At which pressure does the density of Ti3AlN (Pm-3m) come to 4.62 g/cm³, within 0.01 g/cm³? The search answers this with PBEsol calculations in the unnamed code. Calculations are available only at -2, -1, 0, 0.3, 0.7, 1.5, 3, 5 and 10 GPa.

The search starts at 10 GPa. The result is 4.73 g/cm³. A result that is too high calls for a change of setting. The change is chosen because pressure raises the density. 1.5 GPa is taken next. It yields 4.53 g/cm³. A linear estimate gives about 5.32 GPa. The run is made at 5 GPa, as close as the settings allow. The result is 4.62 g/cm³. The result matches the target of 4.62 g/cm³ within the tolerance. No further run is needed.